## Electron affinity as a criterion for choosing among sheets that contain germanium

Calculations with rVV10 in Quantum ESPRESSO 7.5 are made, one candidate after another, to find which of 9 sheets that contain germanium reaches an electron affinity of 4.09 eV within 0.05 eV. The table below gives, for each candidate, the band gap obtained in earlier calculations.

\begin{tabular}{lrr}
\hline
candidate & form & band gap (eV) \\
\hline
Ge2SeS & 4 layers & 1.2 \\
PtGeSe2S2 & 2 layers & 0.9 \\
GeBi2Te4 & single layer & 1.0 \\
GeSe & 4 layers & 1.0 \\
GeS & 4 layers & 1.4 \\
GePbI2Br2 & 3 layers & 1.9 \\
GeSnBi4Te8 & 2 layers & 0.6 \\
Ge3SnI8 & 3 layers & 1.7 \\
GeSnBi4S8 & 2 layers & 0.6 \\
\hline
\end{tabular}

The selection is guided by a trend found earlier for sheets that contain germanium: those with a larger band gap tend to have a smaller electron affinity. The first candidate is PtGeSe2S2, for which the electron affinity comes out as 5.00 eV. A larger band gap is called for, as the last value was too high. For Ge3SnI8, with a band gap of 1.7 eV, the calculation gives 4.10 eV. Its value lies within the tolerance, and this crystal is accordingly the one that was sought. The search required two runs.